**Candidates among crystals that contain sulfur for a chosen band gap**

The search covers 16 crystals that contain sulfur, and ends when a candidate with a band gap of 1.960 eV, within 0.090 eV, is found. Each GLLB-SC calculation is done in GPAW. The geometries come from an earlier relaxation with PBE. Known values of mean atomic mass for the candidates are as follows.

| candidate | structure | mean atomic mass (u) |
|---|---|---|
| HfPbS3 | Pnma | 96.37 |
| Zn7HgS8 | Pm | 57.17 |
| BeSO4 | I-4 | 17.51 |
| Na2Bi2SO3 | Imm2 | 68.00 |
| Cd4SeS3 | Cm | 78.10 |
| MgCdTeS | Cm | 74.09 |
| Zn2Hg3PbS6 | P3m1 | 94.34 |
| ZnCd3Se3S | Pm | 83.95 |
| Mg4Cd2Te3Se2S | Cm | 74.57 |
| ZnCd2TeS2 | Imm2 | 80.32 |
| Zn4TeSe2S | I-42m | 72.39 |
| Cd2SeS | F-43m | 83.96 |
| ZnCd2TeSeS | Pmn2_1 | 88.14 |
| HfTiPb2S6 | Pmm2 | 83.31 |
| MgZn3SeS3 | Pm | 49.45 |
| Al2S3 | C2/m | 30.03 |

Candidates are picked using a trend seen in earlier results for crystals that contain sulfur, where a higher mean atomic mass mostly goes with a smaller band gap.

Zn2Hg3PbS6 is tried first and gives 1.099 eV. The value is below the target. The next candidate has a lower mean atomic mass: ZnCd2TeSeS, at 88.14 u, which gives 1.125 eV. The result falls short of the target, so a crystal with a lower mean atomic mass is needed. ZnCd2TeS2, with 80.32 u, gives 1.188 eV. Since this lies below the target, the next candidate is MgCdTeS, with a lower mean atomic mass of 74.09 u. It gives 2.631 eV. The last two results, joined by a straight line, reach the target at a mean atomic mass of approximately 76.99 u. The next candidate is therefore Cd4SeS3 (78.10 u), giving 1.967 eV. This crystal is therefore the one that was looked for, and no further candidates need checking.